We look for the biaxial strain in the (0001) plane at which Ca3LiMgB3N6 (R-3m) has a minimum optical phonon frequency of 111.29 cm⁻¹, within 2.00 cm⁻¹, and run PBEsol calculations in the unnamed plane-wave code to find it. Runs exist only at the following settings: 0, +1.2, +2.4 and +3.6 %.

The first run, at 0 %, gives 125.94 cm⁻¹. A value that is too high at the outermost setting leaves only one direction open. The search therefore tries +2.4 % next and obtains 104.90 cm⁻¹. A straight line through the two latest runs hits the target at roughly +1.7 %. At +1.2 %, the nearest available setting, the result is 116.43 cm⁻¹. No setting meets the target. The results at +1.2 % and +2.4 %, two neighbouring settings, bracket 111.29 cm⁻¹, but neither lies within the tolerance. The closest is +1.2 %, with 116.43 cm⁻¹, and a straight line between the two results reaches the target at about +1.7 %.